Calculations with r2SCAN in the unnamed code are used to find the biaxial strain in the (010) plane that gives Ca4GeN4 (P2_1/c) a band gap of 1.80 eV, with a tolerance of 0.01 eV. Runs are available at -3, -1.5, 0, +1.5 and +3 % and at no intermediate or further settings.

Starting at 0 %, the calculated value is 1.84 eV. Too high a value was obtained. With only one run the direction is unknown, so a second one is done at +1.5 %. It gives 1.80 eV. This is sufficiently close to the target of 1.80 eV, so the search ends after two runs.